# Finding a crystal with a set minimum direct gap among crystals that contain aluminium

To find a minimum direct gap of 1.907 eV, within 0.100 eV, among 13 crystals that contain aluminium, we calculate the minimum direct gap of single candidates in turn, with HSE06+D3(BJ) in VASP. Before these calculations, the structures were relaxed with a different method, PBEsol.

Before any calculation, we already know the mean atomic mass of each candidate, as listed below.

```json
[
  {"candidate": "AlGa2N3", "structure": "P3m1", "mean atomic mass (u)": 35},
  {"candidate": "Al3InAs4", "structure": "R3m", "mean atomic mass (u)": 62},
  {"candidate": "Al3BAs4", "structure": "R3m", "mean atomic mass (u)": 49},
  {"candidate": "Al2GaAsP2", "structure": "P3m1", "mean atomic mass (u)": 43},
  {"candidate": "AlInCu2Se4", "structure": "I-4", "mean atomic mass (u)": 73},
  {"candidate": "LaAlO3", "structure": "R-3c", "mean atomic mass (u)": 43},
  {"candidate": "Al2GaIn3As3P3", "structure": "Cm", "mean atomic mass (u)": 65},
  {"candidate": "AlInSbAs", "structure": "Pmm2", "mean atomic mass (u)": 85},
  {"candidate": "Al2AsP", "structure": "P3m1", "mean atomic mass (u)": 40},
  {"candidate": "AlGa3As2P2", "structure": "R3m", "mean atomic mass (u)": 56},
  {"candidate": "AlInO3", "structure": "R3c", "mean atomic mass (u)": 38},
  {"candidate": "AlB2Sb2As", "structure": "P3m1", "mean atomic mass (u)": 61},
  {"candidate": "AlBiO3", "structure": "R3c", "mean atomic mass (u)": 57}
]
```

Among crystals that contain aluminium, a higher mean atomic mass has mostly gone together with a smaller minimum direct gap in earlier results, and this guides our choice.

Starting with AlInCu2Se4, we obtain 1.466 eV.

The value lies below the target. Moving to a lower mean atomic mass, we calculate Al2GaIn3As3P3, whose mean atomic mass is 65 u, and get 1.849 eV.

The search is finished, since this crystal comes close enough to 1.907 eV. It took two runs.